**Selecting from crystals that contain copper on the basis of phonon-limited resistivity at 300 K**

From a pool of 8 crystals that contain copper, one candidate at a time is calculated with PBEsol in the unnamed plane-wave code, with the goal of finding a phonon-limited resistivity at 300 K of 11.72 μΩ cm to within 0.70 μΩ cm.

For each candidate, the Fermi velocity is already available from earlier calculations and is reported below.

| candidate | structure | mean Fermi velocity (×10⁵ m/s) |
|---|---|---|
| LaCu2 | P6/mmm | 5.45 |
| NbCu2Ir | P4/mmm | 3.44 |
| NiCuRu | P3m1 | 3.08 |
| CuIr | WC type | 3.00 |
| CuIr | P-3m1 | 4.09 |
| Al2NiCu | Heusler | 10.22 |
| CuW3 | Cu3Au type | 6.31 |
| Ti2CuMo | P4/mmm | 3.23 |

Earlier results for crystals that contain copper indicate that those with a higher Fermi velocity mostly have a lower phonon-limited resistivity at 300 K, and this trend guides the choice of candidates.

For the first candidate, NbCu2Ir, the calculated phonon-limited resistivity at 300 K is 32.30 μΩ cm. The result is above the target, so Al2NiCu, with a higher Fermi velocity of 10.22 ×10⁵ m/s, is calculated next and gives 5.70 μΩ cm. Since the result lies below the target, the next candidate should have a lower Fermi velocity. The choice is CuW3 (6.31 ×10⁵ m/s), giving 11.74 μΩ cm. This crystal thus satisfies the target, and the search ends after three runs in total.